The question is which pressure brings the lattice parameter b of CuAg4AuSn4 (Pm) to 4.560 Å, within 0.003 Å. Calculations with PBEsol in VASP answer it. The set of possible settings is limited to 0, 1, 2 and 4 GPa.

The search starts at 0 GPa. The result is 4.622 Å. So far the result is too high. Since pressure usually shortens the lattice parameters, the next setting is 2 GPa. It gave 4.592 Å. A straight line through the last two runs reaches the target near 4.1 GPa. The nearest available setting is 4 GPa. It gives 4.562 Å. At 4 GPa, the result is 4.562 Å. This meets the target of 4.560 Å. The search took three runs.